### Search for the share of O replaced by F that gives TiSiO4 (Cmmm) a target lattice parameter c

The search concerns TiSiO4 (Cmmm): which share of O replaced by F gives a lattice parameter c of 2.6559 Å, within 0.0060 Å? It is carried out with PBEsol in Quantum ESPRESSO. The available settings are limited to 0, 6.25, 12.5 and 25 %.

At 0 %, the first result is 2.7828 Å. An extreme setting was used first and produced a result above the target. Only one side of the range is left to search. 12.5 % gave 2.7563 Å. Progress was made in the right direction, but more is needed. A run at 25 % gives 2.6588 Å. The target of 2.6559 Å is met within the tolerance. The search is complete after three runs.